This page tracks a search through 12 crystals that contain magnesium for a density of 6.11 g/cm³ within 0.10 g/cm³, with each candidate calculated separately in Quantum ESPRESSO 7.5 at the revPBE+D3(BJ) level. The mean atomic mass is already known for every candidate and is listed below.

```
candidate,mean atomic mass (u)
MgTe (wurtzite),76.0
Mg2Sb (antifluorite),56.8
MgHgS2 (R3m),72.3
MgTe (zinc blende),76.0
MgO (rock salt),20.2
Mg2Pb (antifluorite),85.3
MgGeO3 (P4mm),29.0
Mg2Ge (antifluorite),40.4
MgZnO2 (R-3m),30.4
Mg2SeS (P3m1),39.9
Mg2Si (antifluorite),25.6
Mg2CdAg (Heusler),67.2
```

Since earlier results for crystals that contain magnesium show that those with a higher mean atomic mass mostly have a higher density, we let the mean atomic mass guide which candidate comes next.

For MgO, the first candidate, the calculation yields 3.62 g/cm³.

Below target. The next choice is Mg2CdAg, with a higher mean atomic mass of 67.2 u. Its result is 6.14 g/cm³.

That meets the target: Mg2CdAg gives 6.14 g/cm³, after two runs in total.